The task is to determine the share of Mg replaced by Cd that brings the mean nearest-neighbour distance of MgCl2 (CdI2 type) to 2.5550 Å ± 0.0060 Å, by calculations with vdW-DF-C09 in SIESTA 5.4.2. The accessible settings are limited to 0, 33.3, 66.7 and 100 %.

The first run, at 100 %, gives 2.6401 Å.
A value too high at the extreme setting leaves settings on one side only. Of these, 66.7 % comes next. Its result is 2.5551 Å.
This is within the tolerance, and the search ends.